Search for a target density among crystals that contain sulfur

Aim: find which of 13 crystals that contain sulfur reaches a density of 7.0 g/cm³, give or take 0.2 g/cm³. Method PBE, program unnamed, one crystal at a time.

The mean atomic mass is already known for every candidate:

```
candidate          mean atomic mass (u)
KCrP2S7 (C2)                         34
GaCd2CuS4 (I-42m)                    61
Ge3SnTe2S2 (Pm)                      82
Li2Pd3C8S (R-3m)                     33
Cd4Hg2Se5S (Cm)                     106
K4GeCS6 (P-62m)                      36
SnPb2TeS2 (I4mm)                    121
ZnHg3Se3S (R3m)                     117
Pb4Te2SeS (C2)                      149
Cd2SeS (Pmc2_1)                      84
Sn4Se3S (Pm-3m)                      93
ZrHfS4 (P-4m2)                       66
HfPbSO2 (P4/mmm)                     90
```

My choice follows earlier results for crystals that contain sulfur, in which a higher mean atomic mass mostly came with a higher density. I begin with ZrHfS4 and get 5.3 g/cm³. That is below the target. I move to a higher mean atomic mass and take Sn4Se3S (93 u), which gives 5.7 g/cm³. Too low, so next a crystal with a higher mean atomic mass: ZnHg3Se3S, at 117 u. It gives 7.0 g/cm³. This is the crystal sought. Search finished after three runs.